Locating a wanted effective hole mass among crystals of space group Imm2

One candidate at a time, mBJ calculations in VASP give the effective hole mass of 9 crystals of space group Imm2, with the aim of reaching 1.834 mₑ within 0.050 mₑ. The calculations start from structures that had been relaxed beforehand with PBEsol. Values of the band gap for all candidates come from earlier calculations and are shown here.

| candidate | band gap (eV) |
|---|---|
| Si2GeSn3N8 | 1.9 |
| Al5B2P7 | 1.6 |
| GaIn2AsP2 | 1.6 |
| YScAl2O6 | 5.0 |
| YScGaN3 | 1.9 |
| AlIn2AsP2 | 2.0 |
| YScAlN3 | 1.5 |
| CaSi6N8 | 4.5 |
| Al2GaSb3 | 1.4 |

Earlier results for crystals of space group Imm2 show that those with a larger band gap mostly have a larger effective hole mass. This guides the choice of the next candidate.

The first candidate is YScAlN3, and its effective hole mass comes out as 0.493 mₑ. This is below the target, and CaSi6N8 is chosen next for its larger band gap of 4.5 eV. It yields 1.832 mₑ. With this, the search has found the crystal it was looking for after two runs.